Finding the biaxial strain in the (0001) plane that gives C (R-3m) a chosen maximum zone-centre phonon frequency without LO shift

At which biaxial strain in the (0001) plane does the maximum zone-centre phonon frequency without LO shift of C (R-3m) reach 1546.5 cm⁻¹, within 7.0 cm⁻¹? Calculations with GFN1-xTB in tblite 0.8.0 answer this. Calculations are available only at the following settings: -0.75, 0, +0.75 and +1.5 %.

At 0 %, the first calculation gives 1499.5 cm⁻¹. The result is too low, but one run says nothing about the direction. A second run at -0.75 % gives 1547.8 cm⁻¹. This lies close enough to the target, and we stop here.